Which of 14 crystals of space group I-4 has a band gap of 4.4 eV, within 0.2 eV? We calculate the band gap for one candidate at a time with PBEsol in GPAW 26.7.0. We took the crystal structures as relaxed beforehand with r2SCAN. The mean atomic mass of each candidate is already known and is listed below.

```
candidate    mean atomic mass (u)
TiSnS4                         49
BeSeO4                         25
ZnSnPbSe4                     101
TlFeAg2S4                      76
NaLaZrHfO6                     53
CuAg2PSe4                      78
ZrSnS4                         56
BeCdSnPbAs4                    93
ZnCu2GeTe4                     97
HfSnS4                         71
AlTlAg2S4                      72
MgZnAlCuTe4                    86
In2CuAuS4                      77
ZnBeGe2N4                      34
```

For crystals of space group I-4, earlier results suggest that the band gap is mostly smaller where the mean atomic mass is higher. We let this guide the search.

Our first choice is BeCdSnPbAs4. Its band gap is 0.0 eV.

To bring the result up, we choose BeSeO4, whose mean atomic mass is lower at 25 u. The calculation gives 4.5 eV.

This is the crystal we were looking for, and the search ends here.